Target maximum atomic spin moment for MnFeCo3Ni3 (P-4m2): search over biaxial strain in the (001) plane

Task: find the biaxial strain in the (001) plane at which the maximum atomic spin moment of MnFeCo3Ni3 (P-4m2) reaches 2.78 μB, within 0.01 μB. Each run calculates the maximum atomic spin moment with PBE in GPAW. Only the settings -1, 0, +1 and +2 % are available for runs.

At 0 %, the first calculation gives 2.75 μB.

The result lies below the target, and a single run gives no direction. The run at -1 % gives 2.73 μB.

The last step went the wrong way, so the next run is at +2 %, on the other side. It gives 2.82 μB.

The last two runs give a linear estimate of about +0.7 %, so the next run is at +1 %, the nearest available setting. It gives 2.77 μB.

This meets the target 2.78 μB within the tolerance. The search ends here, after four runs.

For reference, the runs described above are listed below in the order they were carried out.

| strain (%) | max. spin moment of an atom (μB) |
|---|---|
| 0 | 2.75 |
| -1 | 2.73 |
| 2 | 2.82 |
| 1 | 2.77 |